### Lattice parameter a of YB2 (P6/mmm) as a function of share of Y replaced by Mg

The runs below seek the share of Y replaced by Mg at which YB2 (P6/mmm) has a lattice parameter a of 3.138 Å, within 0.010 Å. All of them were carried out with PBEsol in VASP. Runs can be carried out at 0, 33.3, 66.7 and 100 % and at no other settings.

Starting at 0 %, the value obtained is 3.274 Å.

The search began at one end of the settings, where the result turned out too high. Only one direction was left open after that, and the following run, at 33.3 %, gave 3.194 Å.

Drawing a straight line through the two most recent results puts the target at about 57 %. The closest setting that can be used is 66.7 %, which gives 3.132 Å.

The result falls within the tolerance around the target 3.138 Å, which ended the search after three runs.